The aim is to find the pressure at which the volume per atom of Li4BrCl3 (R-3m) equals 16.1 Å³ to within 0.2 Å³. Calculations were performed with PET-OMat-S in UPET. Within this data set, the setting takes the values 0, 2, 4 and 8 GPa only.

The first run, at 0 GPa, gives 18.0 Å³. The result is too high. The side of the next step is fixed by the fact that pressure lowers the volume per atom, and the run at 4 GPa gave 16.2 Å³. This meets the target within the tolerance, so the search terminates.